Calculations with PBEsol in VASP 6.6.1, done for one candidate at a time, are used to find which of 9 crystals of the NiAs type has an elastic constant C11 of 154.6 GPa, within 9.0 GPa.

From earlier calculations, the mean nearest-neighbour distance of every candidate is already known, as listed below.

| candidate | mean nearest-neighbour distance (Å) |
|---|---|
| RhTe | 2.7047 |
| AlI | 3.2119 |
| MnSe | 2.6075 |
| InI | 3.4155 |
| HfSe | 2.7001 |
| PdTe | 2.7815 |
| VP | 2.3699 |
| LaI | 3.2670 |
| VN | 2.0487 |

Guiding the choice is a trend seen in earlier results for crystals of the NiAs type: a larger mean nearest-neighbour distance mostly goes with a lower elastic constant C11.

For VN, the first candidate, the result is 557.8 GPa. Too high. Moving to a larger mean nearest-neighbour distance, the next choice is AlI (3.2119 Å), which yields 13.2 GPa. Linear estimate from the last two results: a mean nearest-neighbour distance of about 2.9099 Å. Nearest among those left is PdTe with 2.7815 Å. Its result is 152.5 GPa. The target of 154.6 GPa is met within the tolerance by this crystal, and no further candidates are needed.